## Adjusting strain along [010] under uniaxial stress to set the uniaxial stress of SiGeN2O (Cc)

The aim is to find the strain along [010] under uniaxial stress at which the uniaxial stress of SiGeN2O (Cc) equals 2.4 GPa to within 0.3 GPa. Calculations were performed with BLYP in SIESTA. Within this data set, the setting takes the values -2, -1, +1 and +2 % only.

The search starts at -2 %, with a result of -3.1 GPa. The value obtained so far is too low, and more stretching needs more tensile stress. The search therefore moved to -1 %, where the result is -1.5 GPa. The last two results, connected by a straight line, meet the target at about +1.4 %. At +1 %, the closest available setting, the result is 1.6 GPa. The last step went in the right direction but not far enough, so the next run was made further on, at +2 %. It gives 3.3 GPa. The search ends without a setting within the tolerance. The target of 2.4 GPa falls between the results at +1 % and +2 %, which are neighbours. Of these, +1 % comes closest with 1.6 GPa. A linear estimate puts the target at about +1.5 %.